This report follows a search among 9 sheets that contain hafnium. The target is a band gap of 1.23 eV within 0.09 eV, and we calculate each candidate with r2SCAN+rVV10 in the unnamed code.

Earlier calculations give the mean nearest-neighbour distance for each candidate, as the table lists.

```
candidate	form	mean nearest-neighbour distance (Å)
Hf3SnSe2S6	single layer	2.567
HfSn3S8	3 layers	2.563
HfS2	single layer	2.543
HfBrN	3 layers	2.326
Hf4BrN4Cl3	single layer	2.289
Hf3SnSe8	2 layers	2.677
Hf4PtSe2S8	single layer	2.512
HfSe2	3 layers	2.669
Hf4PtTeSeS8	single layer	2.523
```

The search relies on earlier results for sheets that contain hafnium, in which a larger mean nearest-neighbour distance mostly comes with a smaller band gap. Our first calculation, for Hf4PtTeSeS8, yields a band gap of 0.34 eV. Too low. We therefore turn to HfBrN, whose mean nearest-neighbour distance is smaller at 2.326 Å, and obtain 2.52 eV. The result is too high, so we move to a crystal with a larger mean nearest-neighbour distance: Hf4PtSe2S8, with 2.512 Å. It gives 1.22 eV. This is the crystal in question, and the search ends after three runs.